# Locating the thickness of a film with (001) faces at which TiN (rock salt) attains a given mean nearest-neighbour distance

The aim was to find the thickness of a film with (001) faces for which TiN (rock salt) has a mean nearest-neighbour distance of 2.0778 Å, to a tolerance of 0.0003 Å. Calculations were carried out with r2SCAN in the unnamed code. Runs are available at 6.3, 10.5, 14.7 and 18.9 Å and at no other settings.

The search started at 6.3 Å, where the value obtained was 2.0540 Å. An extreme setting was used for the first run, and its value fell short of the target. The remaining candidates therefore all lay to one side of it. Moving to 10.5 Å gave 2.0724 Å. Since the step did not go far enough, the next point was taken beyond it, at 14.7 Å, giving 2.0779 Å. With this value inside the tolerance, the search was concluded.